In this example we search 10 crystals that contain aluminium for an elastic constant C33 of 250.8 GPa, allowing 10.0 GPa, and we calculate the elastic constant C33 of one candidate at a time with PET-OMAD-S in UPET 0.3.1. Earlier calculations provide the formation energy for each of the candidates, and we collect these values in the table that follows.

```
candidate     structure  formation energy (eV/atom)
AlPt3            I4/mcm                     −0.7088
Al4InSb5            R3m                     −0.1006
AlSb          NiAs type                      0.0175
Sc4AlN5          I4/mmm                     −1.8871
Al4CuAu            I422                     −0.2029
Al5GaSb2As4        P3m1                     −0.2758
ScAlB2N4           P3m1                     −0.9311
Al3Ga3Sb2As4       P3m1                     −0.2574
Al2CuPt           P-6m2                     −0.4317
Y2Sc2AlN5           R3m                     −1.7465
```

Among crystals that contain aluminium, a higher formation energy has mostly gone together with a lower elastic constant C33 in earlier results. We use this trend to decide which candidate to try next.

We start with AlSb, whose elastic constant C33 comes out as 97.2 GPa. As the last result is too low, we pick AlPt3, whose formation energy of −0.7088 eV/atom is lower, and find 325.6 GPa. A linear estimate from the last two results places the target near a formation energy of −0.4709 eV/atom. Among those left, Al2CuPt comes closest with −0.4317 eV/atom, and the calculation gives 244.7 GPa. That falls within the tolerance, so the search ends here with this crystal after three runs.